At what biaxial strain in the (0001) plane does the volume per atom of Si9Ge2C (P3m1) come to 19.674 Å³, within 0.030 Å³? This is settled by calculations with SevenNet using SevenNet-0. Calculations are available only at -0.8, 0, +0.8 and +1.6 %, so the answer has to be drawn from these settings.

The search begins at -0.8 %, where the result is 19.056 Å³.

The result so far was too low, and since stretching a crystal usually gives it more volume, the next run used 0 %, which gave 19.265 Å³.

The last two results, joined by a straight line, point to a setting of about +1.57 %. The nearest one, +1.6 %, gives 19.695 Å³.

The result is therefore close enough to the target, and the search concluded after three runs.